**Selecting from crystals that contain rubidium by band gap**

Sought here is a crystal among 9 crystals that contain rubidium with a band gap of 6.018 eV, within 0.200 eV. Values come from rev-vdW-DF2 in CP2K, one candidate at a time. From earlier calculations, each candidate has a known formation energy:

| candidate | structure | formation energy (eV/atom) |
|---|---|---|
| Rb2PtF6 | P-3m1 | -2.2371 |
| Cs3RbBr4 | Im-3m | -2.0892 |
| Rb2AlTlCl6 | P4/mmm | -1.5954 |
| Cs3RbI4 | Im-3m | -1.8605 |
| Cs3RbCl4 | Im-3m | -2.1669 |
| CsRbNaScF6 | P4/nmm | -3.4313 |
| Cs3RbF4 | Im-3m | -2.6768 |
| RbLi3I4 | Pm-3m | -1.4265 |
| RbCaAs | P4/nmm | -0.8728 |

Among crystals that contain rubidium, earlier results show that a higher formation energy mostly goes with a smaller band gap, and the choice follows this.

A first calculation, for Rb2AlTlCl6, returns 0.000 eV. Since the result falls short of the target, CsRbNaScF6 follows, with a lower formation energy of -3.4313 eV/atom, and yields 6.972 eV. Above target, so the search moves to a higher formation energy: Cs3RbF4 at -2.6768 eV/atom gives 5.921 eV. This crystal is the one sought, matching 6.018 eV. The search ends after three runs.